The goal is an ionisation energy of 6.82 eV, within 0.20 eV, and the candidates are 13 films with (10-11) faces. Calculations with PBEsol in the unnamed plane-wave code are done for one candidate at a time.

The following table gives the band gap of the candidates, based on earlier calculations.

| candidate | crystal structure | film | band gap (eV) |
|---|---|---|---|
| MgZn2N2(10-11) | P-3m1 | 5.1 Å | 0.242 |
| C(10-11) | R-3 | 13.4 Å, H-capped | 2.848 |
| CdTiO3(10-11) | R-3 | 17.3 Å | 2.808 |
| Zr2Ge4SO11(10-11) | – | 12 Å, S at the surface | 2.480 |
| TiO2(10-11) | P6_222 | 3.9 Å | 2.713 |
| Sc2O3(10-11) | P-3m1 | 10.3 Å | 0.839 |
| TeS2(10-11) | – | 10 Å, S at the surface | 0.321 |
| Mg3P2(10-11) | P-3m1 | 12.5 Å | 1.359 |
| Si(10-11) | P6_3/mmc | 4.4 Å, H-capped | 1.658 |
| Ca2SF2(10-11) | P-3m1 | 9.0 Å | 1.118 |
| MgGeO3(10-11) | R-3 | 16.4 Å | 2.527 |
| Hf2CN4(10-11) | P-3m1 | 14.2 Å | 2.618 |
| TiZnO3(10-11) | R-3 | 16.7 Å | 2.818 |

For films with (10-11) faces, earlier results indicate that the ionisation energy is mostly higher where the band gap is larger. The choice of candidates follows this trend.

First, Hf2CN4(10-11) is calculated, giving 5.60 eV. The result is below the target. We therefore move to a crystal with a larger band gap, namely TiZnO3(10-11) (2.818 eV), which gives 6.74 eV. That value is close enough to 6.82 eV, so this crystal is the one sought, found after two runs.